### Mean nearest-neighbour distance of MoSi3C4 (P3m1) as a function of shear strain between [11-20] and [1-100]

The task is to determine the shear strain between [11-20] and [1-100] that brings the mean nearest-neighbour distance of MoSi3C4 (P3m1) to 1.9025 Å, allowing a deviation of 0.0008 Å. Each run is a PBEsol calculation in VASP. Consider only 0, +2.25, +4.5 and +6.75 %, since runs at any other setting are not possible here.

The run at +6.75 % returns 1.8866 Å. The first value is too low, and it was obtained at an end of the range. Only one direction is left. Setting +2.25 % gives 1.8961 Å. A straight line through the last two runs reaches the target at about -0.8 %. The nearest available setting is 0 %, which gives 1.9028 Å. This lies within the tolerance, and the search ends.